In this section I try to find which of 14 crystals of two elements has a minimum direct gap of 3.56 eV to within 0.20 eV, calculating the minimum direct gap of one candidate after another with GLLB-SC in GPAW 26.7.0. The geometries were not relaxed as part of these calculations, but had been relaxed beforehand with r2SCAN+D3(BJ). The mean atomic mass of every candidate is already known and is listed in the table below.

```
candidate	mean atomic mass (u)
HgI2 (P4_2/nmc)	151
PBr3 (P6_3)	68
TeI (Aea2)	127
ZrS3 (P2_1/m)	47
AsF5 (P6_3/mmc)	28
BiBr3 (P6_322)	112
WSe2 (P6_3/mmc)	114
RuO4 (C2/c)	33
As2O3 (Fd-3m)	40
SnS2 (P6_3mc)	61
TeI2 (rutile)	127
AsCl3 (P2_12_12_1)	45
BaI2 (CdI2 type)	130
Bi2O3 (Fd-3m)	93
```

For crystals of two elements, earlier results indicate that a higher mean atomic mass usually goes together with a smaller minimum direct gap. This helped in deciding which candidate to try.

The first calculation was done for TeI, and the result is 1.84 eV. The value is below the target, so the search moves to a candidate with a lower mean atomic mass. This is Bi2O3, whose mean atomic mass is 93 u, and it gives 5.19 eV. Drawing a straight line through the last two results, the target would be reached at a mean atomic mass of about 110 u, so the nearest remaining candidate, BiBr3 (112 u), was calculated next and gives 3.68 eV. As this falls within the allowed deviation from 3.56 eV, this crystal is the one that was sought, and the search stopped here.